This section looks among 15 crystals of space group R-3 for one whose band gap lies within 0.200 eV of 6.000 eV. Each candidate was calculated in turn with LDA in SIESTA. Earlier calculations give the mean nearest-neighbour distance for every candidate, as shown below.

<table>
<tr><th>candidate</th><th>mean nearest-neighbour distance (Å)</th></tr>
<tr><td>AlGaO3</td><td>1.87</td></tr>
<tr><td>MgSnSe3</td><td>2.64</td></tr>
<tr><td>Li8SnO6</td><td>1.91</td></tr>
<tr><td>IrRu3Se8</td><td>2.45</td></tr>
<tr><td>KTaO3</td><td>2.05</td></tr>
<tr><td>Al2O3</td><td>1.83</td></tr>
<tr><td>ZnSnO3</td><td>2.02</td></tr>
<tr><td>CdPbO3</td><td>2.17</td></tr>
<tr><td>TiZnBr6</td><td>2.50</td></tr>
<tr><td>AsTe3H</td><td>2.37</td></tr>
<tr><td>TiZnI6</td><td>2.73</td></tr>
<tr><td>Al3GaO6</td><td>1.85</td></tr>
<tr><td>MgTiSe3</td><td>2.54</td></tr>
<tr><td>Li8NbO6</td><td>1.90</td></tr>
<tr><td>KAlC2O6</td><td>1.48</td></tr>
</table>

Among crystals of space group R-3, a larger mean nearest-neighbour distance has mostly gone with a smaller band gap in earlier results. This guided the choice of candidates.

A first calculation for Al3GaO6 gave 4.958 eV. To bring the value up, I chose Al2O3, whose mean nearest-neighbour distance is smaller at 1.83 Å. Its result was 6.112 eV. That places the crystal within the tolerance, and the search among the candidates ended there.